For AlInSbAs (Pmm2), the question is which biaxial strain in the (100) plane gives an in-plane stress of 1.51 GPa within 0.30 GPa. It is answered with PET-OMAD-S calculations, run in UPET. Only the settings -3, -1.5, +1.5 and +3 % are available for runs.

The result of the first run, at -1.5 %, is -1.40 GPa. Here the value is too low, and more stretching needs more tensile stress. This points to +3 % as the next setting, which yields 2.71 GPa. A straight line through the last two runs reaches the target at about +1.7 %. The nearest available setting is +1.5 %, which gives 1.43 GPa. This is close enough to the target to fall within the tolerance, and the search finishes with three runs.